**Finding the biaxial strain in the (010) plane at which TaNbAl2O8 (Cm) reaches a target strain normal to the plane**

To answer at which biaxial strain in the (010) plane the strain normal to the plane of TaNbAl2O8 (Cm) reaches -1.682 % within 0.200 %, runs with PBE in GPAW are carried out. Only the settings -2.4, -1.2, +1.2 and +2.4 % were available for the runs.

At -1.2 %, the first run yields 0.788 %. It is known that a crystal that is stretched in a plane usually gets thinner across it. With the present value too high, the next run therefore uses +2.4 %, which yields -1.553 %. This is within the tolerance, so the search ends here.